### Searching crystals that contain arsenic for a target band gap

Which of 8 crystals that contain arsenic has a band gap of 1.38 eV, within 0.05 eV? The band gap is calculated for one candidate at a time. The calculations use revPBE+D3 in SIESTA.

We start from known values. Earlier calculations give the mean nearest-neighbour distance of all candidates, listed here.

| candidate | structure | mean nearest-neighbour distance (Å) |
|---|---|---|
| Ga7As2P5 | R3m | 2.3955 |
| Al2SbAs | Cm | 2.5285 |
| MgSiAs2 | I-42d | 2.4337 |
| GaIn2As3 | I-4m2 | 2.5934 |
| GaIn3As4 | P-43m | 2.5777 |
| Ga4AsP3 | P-43m | 2.4012 |
| Al4Sb2AsP | Cm | 2.4853 |
| Al2InAs3 | P3m1 | 2.4984 |

The choice is guided by earlier results. In crystals that contain arsenic, the mean nearest-neighbour distance and the band gap mostly move in opposite directions. A larger mean nearest-neighbour distance points to a smaller band gap.

GaIn2As3 is calculated first. The result is 0.00 eV. Too low. The next candidate needs a smaller mean nearest-neighbour distance. That is Ga4AsP3, at 2.4012 Å. Its result is 1.37 eV. This crystal meets the target of 1.38 eV. The search is complete.